This section seeks the biaxial strain in the (001) plane for which SiGeO4 (I4_1md) attains a birefringence of 0.060, allowing a deviation of 0.002. The birefringence is calculated with r2SCAN using the unnamed code. Runs were possible at -3, -1.5, 0, +1.5 and +3 % only, and the discussion below is confined to these settings.

A first run is made at 0 %, yielding 0.070. The value lies above the target. To establish the direction of the dependence, the calculation is repeated at +3 %, where the result is 0.053. Drawing a straight line through the two most recent results, the target would be met at approximately +1.8 %. The calculation is therefore made at +1.5 %, the nearest available setting, and gives 0.061. This is sufficiently close to the target value of 0.060, and the search ends here.